**Searching crystals of space group C2/m that contain nitrogen for a given effective electron mass**

Here the task is to find, among 10 crystals of space group C2/m that contain nitrogen, a crystal whose effective electron mass is 0.078 mₑ, with a tolerance of 0.010 mₑ. Each candidate is calculated separately with PBE, running CP2K 2026.2. From earlier calculations I already know the minimum direct gap of each candidate:

| candidate | minimum direct gap (eV) |
|---|---|
| YAl3N4 | 1.88 |
| MgPbC2N4 | 1.59 |
| SiGe4SnN8 | 1.24 |
| Al4GaN5 | 3.56 |
| YScAlN3 | 1.26 |
| Sc3AlIn2N6 | 1.84 |
| MgSnC2N4 | 1.13 |
| MgGeC2N4 | 1.59 |
| YIn3N4 | 0.32 |
| YInN2 | 0.49 |

Earlier results tell me that, for crystals of space group C2/m that contain nitrogen, the effective electron mass mostly follows the minimum direct gap. This guides which candidate I try next.

The first candidate is YScAlN3. It gives 0.288 mₑ. That is too high, so I turn to a crystal with a smaller minimum direct gap: YIn3N4, at 0.32 eV. It gives 0.081 mₑ. That meets the target 0.078 mₑ within the tolerance, so the search ends with this crystal.